To find the thickness of a film with (110) faces that gives Na2Se (antifluorite) an electron affinity of 2.278 eV within 0.003 eV, I ran a series of MS2 calculations with VASP. The structures used here had previously been relaxed with r2SCAN. I could run the calculations only at the following settings: 4.8, 9.7, 14.5 and 19.3 Å.

At 14.5 Å, the first calculation yielded 2.271 eV.

Too low a value and no indication of direction led to a second run, at 19.3 Å, which yielded 2.279 eV.

I reached the target after two runs: 19.3 Å gives 2.279 eV.